I want to find the pressure at which TiTaN2 (P-6m2) has a Fermi velocity of 4.04 ×10⁵ m/s, within 0.01 ×10⁵ m/s. For this, I run WC calculations in FLEUR MaX-R8.1. All structures used here had first been relaxed with LDA. The set of settings I can compute is fixed to 0, 2, 4 and 8 GPa, and no other setting can be checked.

At 4 GPa, the first calculation yields 3.99 ×10⁵ m/s. The value is below the target, and one run does not show the direction. A second run at 0 GPa gives 3.94 ×10⁵ m/s. From a straight line through the last two results, I expect the target near 8.0 GPa. At 8 GPa, the nearest setting I can use, the result is 4.04 ×10⁵ m/s. That meets the target of 4.04 ×10⁵ m/s within the tolerance, and the search ends after three runs.